The aim is to find the biaxial strain in the (0001) plane at which the density of NiPt (R-3m) reaches 15.74 g/cm³ within 0.03 g/cm³. Each run uses PBE in VASP. Only the settings -1, 0, +1 and +2 % are available for calculation.

Run 1 is at 0 % and gives 15.54 g/cm³.

The last result was too low. The relevant physical fact is that stretching a crystal usually lowers its density. Accordingly, −1 % was chosen next. This run gave 15.73 g/cm³.

The deviation from 15.74 g/cm³ is within the tolerance. In total, the search took two runs.